Question: which of 11 point defects in crystals that contain sulfur has a change in volume per atom of -1.53 %, within 0.10 %? The change in volume per atom is calculated for one candidate at a time, with PBE+D3(BJ) in the unnamed plane-wave code.

From previous calculations, the distance to the site's neighbours of each candidate is listed below.

```
candidate,crystal structure,defect,mean distance to neighbours (Å)
ReSnS4,P-6m2,"Se-doped, cell of 24 atoms",2.578
WMoSe2S2,P3m1,"P-doped, −1.5% biaxial strain in the (0001) plane, cell of 24 atoms",2.394
Zr3Se4S2,P-3m1,"N-doped, cell of 36 atoms",2.075
GaS,R-3m,"As-doped, +2.4% biaxial strain in the (0001) plane, cell of 64 atoms",2.427
TaS3,P2_1/m,"Se-doped, cell of 48 atoms",2.657
W2Mo2Se7S,Cm,"P-doped, cell of 24 atoms",2.400
WMo3S8,Pmm2,"Se-doped, cell of 24 atoms",2.526
GaIn3S4,P3m1,"Hg-doped, cell of 32 atoms",2.622
Ga3InSe2S2,P3m1,"Pb-doped, cell of 32 atoms",2.704
WSeS,P3m1,"Bi-doped, cell of 36 atoms",2.899
Ti2VSe2S4,P3m1,"I-doped, cell of 36 atoms",2.769
```

Guide for the choice: in earlier results for point defects in crystals that contain sulfur, distance to the site's neighbours and change in volume per atom mostly rise together.

First candidate: I-doped Ti2VSe2S4, with a change in volume per atom of 2.74 %. Since the value is too high, a crystal with a smaller distance to the site's neighbours is chosen next. This is N-doped Zr3Se4S2, with 2.075 Å, and it gives -1.97 %. The result lies below the target. The next candidate therefore has a larger distance to the site's neighbours: P-doped WMoSe2S2, at 2.394 Å, which gives -1.54 %. This is the crystal that was looked for, so the search stops here.